The aim here is to find the biaxial strain in the (100) plane at which the strain normal to the plane of WMo7 (P2/m) equals −1.57 % to within 0.20 %. The calculations use EAM as implemented in LAMMPS. Calculations are available only at -2.4, -1.2, +1.2 and +2.4 %.

The initial run is made at −1.2 % and gives 1.14 %. It is known that a crystal that is stretched in a plane usually gets thinner across it. Given a result that is too high, the search continued with +1.2 %, which gave −1.02 %.

The direction was right, but the step fell short, so the search proceeds to +2.4 %. The result is −1.94 %. The neighbouring settings +1.2 % and +2.4 % give results on either side of −1.57 %, both outside the tolerance. No setting in the search satisfies it. The best available is +2.4 %, with −1.94 %, while a linear estimate puts the target at about +1.9 %.